Which of 13 crystals of space group P6/mmm has a maximum zone-centre phonon frequency without LO shift of 287.8 cm⁻¹, within 30.0 cm⁻¹? The maximum zone-centre phonon frequency without LO shift is calculated for one candidate at a time with PBEsol in the unnamed code. The table below lists the mean nearest-neighbour distance of every candidate, taken from earlier calculations.

```
candidate,mean nearest-neighbour distance (Å)
Ta4Cu3,2.5534
KAl4IO6,1.9986
GaIr3Ge2,2.5487
BaSi2,2.7205
NaHg2,2.9944
LiPt5,2.6957
LaAl2,2.8730
Ni3Sn2Sb,2.6081
InNi3Sn2,2.6014
NbB2,2.0007
LaTiAl4,2.7461
ThNi2H2,1.8882
SrSi2,2.6709
```

For crystals of space group P6/mmm, earlier results suggest that the maximum zone-centre phonon frequency without LO shift is mostly lower where the mean nearest-neighbour distance is larger. The choice of candidates follows this trend.

1. Starting with Ni3Sn2Sb, the maximum zone-centre phonon frequency without LO shift comes out at 250.2 cm⁻¹.
2. Since the value is too low, the search turns to a smaller mean nearest-neighbour distance, choosing Ta4Cu3 (2.5534 Å). It gives 300.3 cm⁻¹.

With this result the target is met, and the search among the crystals is complete.